GeSn3O8 (Immm): biaxial strain in the (100) plane required for a target minimum direct gap

Question: at which biaxial strain in the (100) plane does the minimum direct gap of GeSn3O8 (Immm) reach 1.10 eV, within 0.01 eV? Answered by calculations with TPSS in VASP. The structures used here were first relaxed with r2SCAN. The calculations can be done at 0, +0.5, +1 and +1.5 % and at no other settings.

Initial setting 0 %. Result: 1.18 eV. The starting setting was the end of the available range, and its value was too high. The search can move in one direction only. Next: +1 %, giving 1.10 eV. That meets the target 1.10 eV within tolerance. Search stopped after two runs.